Using r2SCAN in VASP, we look for the strain along [100] under uniaxial stress that brings the transverse strain of SrCaRu2O6 (I-42m) to -0.287 %, within 0.060 %. Now, runs can be done at -2, -1, +1 and +2 %, but not at any other setting.

The first run is at -1 %, and it comes out at 0.326 %. What we have so far is too high. Physics helps here: a crystal that is stretched in one direction usually shrinks across it. Following that, the next setting is +1 %, and it gives -0.318 %. That is within the tolerance of the target, so the search stops here. For exactly -0.287 %, interpolation between the runs gives about +0.90 %.